### Screening crystals that contain zinc for a target band gap

Among 13 crystals that contain zinc, the aim is a band gap of 0.635 eV within 0.100 eV. Candidates are calculated one after another with PBE in Quantum ESPRESSO 7.5. Earlier calculations give the following values of mean nearest-neighbour distance for the candidates.

| candidate | structure | mean nearest-neighbour distance (Å) |
|---|---|---|
| ZnS | NiAs type | 2.56 |
| CaZn2As2 | P-3m1 | 2.64 |
| ZnCO3 | R-3c | 1.47 |
| ZnSnN2 | R-3m | 2.25 |
| Zn5Te4S | I4/mmm | 2.66 |
| MgZnSe2 | R3m | 2.51 |
| LaZn2Al2 | P-3m1 | 2.67 |
| TiZn2GeO6 | R3 | 1.92 |
| ZnO | zinc blende | 2.00 |
| ZnGe2O5 | Cmcm | 1.88 |
| ZnSn3S4 | R-3m | 2.81 |
| MgZnFeH6 | F-43m | 1.70 |
| ZnHg2Te3 | C2 | 2.71 |

For crystals that contain zinc, earlier results point to a trend: a larger mean nearest-neighbour distance mostly comes with a smaller band gap. The choice of candidates follows it.

Starting with TiZn2GeO6, the calculation gives 2.680 eV.

The next candidate, ZnHg2Te3, has a larger mean nearest-neighbour distance (2.71 Å), as the last result was too high. It gives 0.564 eV.

That is close enough to 0.635 eV, so the search stops after two runs.